## Share of Ni replaced by Zn needed to reach a target lattice parameter a for TiNi4SiO8 (F-43m)

Using the unnamed code with PBEsol, we look for the share of Ni replaced by Zn at which the lattice parameter a of TiNi4SiO8 (F-43m) comes to 8.22 Å, to within 0.01 Å. Runs are possible only at 0, 25, 50, 75 and 100 %.

A first calculation at 25 % returns 8.18 Å. One point cannot show which way raises the value, so a second run is made at 0 %: 8.15 Å. By a linear estimate, the target lies at about 58 %. Running at the nearest setting, 50 %, yields 8.22 Å. After three runs, 50 % gives 8.22 Å, which meets the target of 8.22 Å.